We look for a crystal among 8 crystals of space group R3 that contain nitrogen whose effective electron mass is 0.315 mₑ, within 0.030 mₑ. The effective electron mass is calculated with r2SCAN, using VASP, for one candidate after the other. Earlier calculations give the minimum direct gap for every candidate, as shown in the following table.

| candidate | minimum direct gap (eV) |
|---|---|
| ScGa5N6 | 2.6 |
| Zr3Si3N8 | 2.9 |
| Zr3Sn3N8 | 1.6 |
| Zr3Ge3N8 | 2.7 |
| Ga2InN3 | 1.2 |
| Si3Sn3N8 | 2.0 |
| Ga2BN3 | 3.0 |
| ScIn5N6 | 0.9 |

We can narrow the search with a trend seen in earlier results for crystals of space group R3 that contain nitrogen: those with a larger minimum direct gap mostly also have a larger effective electron mass.

1. The search starts with Zr3Ge3N8, which gives 2.031 mₑ.
2. The value lies above the target. We therefore choose a crystal with a smaller minimum direct gap, namely ScIn5N6 (0.9 eV), which gives 0.129 mₑ.
3. Drawing a straight line through the previous two points, the target should be near a minimum direct gap of 1.1 eV. The nearest remaining candidate is Ga2InN3, at 1.2 eV, which gives 0.122 mₑ.
4. The result for Ga2InN3 went the wrong way, despite the rule of thumb. The minimum direct gap alone does not settle the question, so we keep searching. Since the result is below the target, we look for a larger minimum direct gap. Zr3Sn3N8, at 1.6 eV, gives 0.302 mₑ.

This crystal is the one we were looking for, so the search ends after four runs.